This section determines the pressure at which Ca3NiReSe7 (I4mm) attains a lattice parameter a of 4.0774 Å, within 0.0050 Å, using PET-OMAD-S calculations carried out in UPET. Calculations are available at 0, 1.5, 3 and 4.5 GPa and at no other settings.

A first calculation is made at 0 GPa and returns 4.1454 Å.

It is known that pressure usually shortens the lattice parameters. Given a value that is too high, the search turns to 3 GPa, where the result is 4.0800 Å. That is close enough to the target of 4.0774 Å, so no further run is needed.